At which pressure does CsLaTi2S6 (P-6m2) have a volume per atom of 20.60 Å³, within 0.07 Å³? To be answered by PBEsol calculations in Quantum ESPRESSO. Runs are available only at 0, 1.5, 3 and 4.5 GPa.

At 3 GPa: 20.16 Å³.

Because pressure lowers the volume per atom, a value that is too low calls for a step toward 1.5 GPa. Run at 1.5 GPa: 20.60 Å³. The result is close enough to 20.60 Å³. Search ends.